We want to find the pressure at which InCu2Au (F-43m) has a Fermi velocity of 13.214 ×10⁵ m/s, give or take 0.020 ×10⁵ m/s. To get there we run PBEsol+D3(BJ) calculations in GPAW. The settings we can run are 0, 4, 8, 12 and 16 GPa, and those are the only ones available to us.

The first run is at 0 GPa, and it gives 13.011 ×10⁵ m/s.

Since the first run sat at one end of the range and its value was already too low, there is only one direction left to go. So we move to 8 GPa, which gives 13.221 ×10⁵ m/s. Close enough, so no further runs are needed.